To find the pressure at which the band gap of Na2CuCl3 (P-3m1) is 3.0 eV, within 0.1 eV, I ran a series of calculations with WC in SIESTA. I should add that I can only run the calculations at 0, 3, 6 and 12 GPa and at nothing in between.

I started at 0 GPa and got 1.9 eV. With the first run at the very end of the range and its value too low, there was just one direction left to go. 3 GPa came next and gave 2.3 eV. The last two runs, joined by a straight line, point to about 8.3 GPa. I ran the nearest setting available, 6 GPa, which came out at 2.5 eV. From a linear estimate based on the last two runs, the target should lie near 13.5 GPa, so I went to the nearest available setting, 12 GPa, and got 3.0 eV. Since this lies within the tolerance, the search was complete after four runs.

To keep things in one place, I have collected all of those runs below, in the order they were made.

| pressure (GPa) | band gap (eV) |
|---|---|
| 0 | 1.9 |
| 3 | 2.3 |
| 6 | 2.5 |
| 12 | 3.0 |